The question is simple: for which biaxial strain in the (0001) plane does the density of AlGaPN (P3m1) come to 4.038 g/cm³, within a margin of 0.010 g/cm³? Calculations with PET-OMAD-S+D3(BJ) in UPET supply the answer. Any answer has to come from a short list, since runs are available at -2, -1, 0, +1 and +2 % and nowhere in between.

We begin at 0 %, which yields 4.017 g/cm³. Because stretching a crystal usually lowers its density, a value that is too low points towards −2 %. Running that setting yields 4.135 g/cm³.

Because the target falls between the results for −2 % and 0 %, the next setting is −1 %, which lies between them. It gives 4.072 g/cm³. No available setting hits the target. The neighbouring settings −1 % and 0 % bracket 4.038 g/cm³, yet both miss it by more than the tolerance allows. The nearest result comes from 0 %, with 4.017 g/cm³. Interpolating linearly between them puts the target at roughly −0.4 %.